### Matching a target longitudinal speed of sound within a set of crystals that contain silver

Which of 14 crystals that contain silver has a longitudinal speed of sound of 4.3 km/s, within 0.1 km/s? The longitudinal speed of sound is calculated with PET-OMat-S in UPET 0.3.1 for one candidate at a time.

The mean atomic mass of each candidate is already known:

| candidate | structure | mean atomic mass (u) |
|---|---|---|
| Al2CuAg2 | R3m | 66.7 |
| ZnAg2Au | Pmm2 | 119.5 |
| NaAgSe | P4/nmm | 69.9 |
| Ag2RhIr | P3m1 | 127.7 |
| MnAl2Ag | P4/mmm | 54.2 |
| K2FeAgH6 | P4/mmm | 24.8 |
| Nb2Cu3Ag | R-3m | 80.7 |
| CuAg3Pd2Sn2 | Pm | 104.7 |
| GaInAg2Te4 | Aem2 | 113.8 |
| Ni2Cu3Ag | Pm | 69.3 |
| Co3Ag | Pmmm | 71.2 |
| In3Ni6CuAg2 | P-6m2 | 81.3 |
| LaZnAg | P-6m2 | 104.1 |
| CuAgSb2 | P-3m1 | 103.7 |

The choice relies on earlier results for crystals that contain silver: where the mean atomic mass is higher, the longitudinal speed of sound is mostly lower. Starting with CuAg3Pd2Sn2, the calculation gives 3.6 km/s. That is too low. Next comes a crystal with a lower mean atomic mass: Nb2Cu3Ag, at 80.7 u. It gives 4.9 km/s. The last two results, joined by a straight line, place the target near a mean atomic mass of 91.8 u. In3Ni6CuAg2, with 81.3 u, is closest of those left. Result: 4.3 km/s. This crystal matches the target of 4.3 km/s. The search ends after three runs.